Using PET-OMat-S in UPET 0.3.1, we determine at which pressure the lattice parameter a of Sc3In2N5 (Immm) comes to 3.226 Å, within 0.005 Å. Keep in mind that runs exist only for 0, 5, 10 and 20 GPa, so the answer must be one of these settings.

The first run, at 20 GPa, gives 3.163 Å. Because pressure usually shortens the lattice parameters, a result that is too low tells us which side to search on. The next run uses 10 GPa and gives 3.204 Å. Drawing a straight line through the last two points gives about 4.6 GPa for the target. The nearest setting we can use is 5 GPa. It gives 3.228 Å. Since this lies within the tolerance, the search is finished.